## The band gap of crystals of three elements: a targeted search

Aim of this experiment: find, among 11 crystals of three elements, one with a band gap of 3.563 eV (tolerance 0.100 eV). Method: LDA in GPAW, one candidate after the other. Before these calculations, all structures were relaxed with PBEsol.

Before the search, the mean atomic mass of each candidate is available. The values are these:

```
candidate	mean atomic mass (u)
ZrWO5 (I4mm)	50.72
Ga2GeTe4 (I-4m2)	103.21
Ga2Si2O7 (C2/m)	27.96
Co2PtRh (P2/m)	103.96
YAlO3 (cubic perovskite)	32.78
Mg2PCl (P-6m2)	28.76
MnAlFe2 (Heusler)	48.40
NbCuO3 (C2/m)	40.89
TaHO3 (R-3)	45.99
Pb3Te2Se (P-3m1)	159.30
GaIn3N4 (C2/m)	58.78
```

To guide the choice, we rely on a trend seen in earlier results for crystals of three elements: where the mean atomic mass is higher, the band gap is mostly smaller.

Run 1: NbCuO3, which gives 1.123 eV.

The value falls short of the target. A candidate with a lower mean atomic mass is Mg2PCl (28.76 u), and its result is 0.988 eV.

Contrary to the rule of thumb, Mg2PCl took us further from the target. The mean atomic mass evidently does not decide everything, and the search goes on. We are below the target and go to a lower mean atomic mass: the calculation for Ga2Si2O7, with a mean atomic mass of 27.96 u, yields 3.602 eV.

Hence this crystal is the one we set out to find, and the search ends.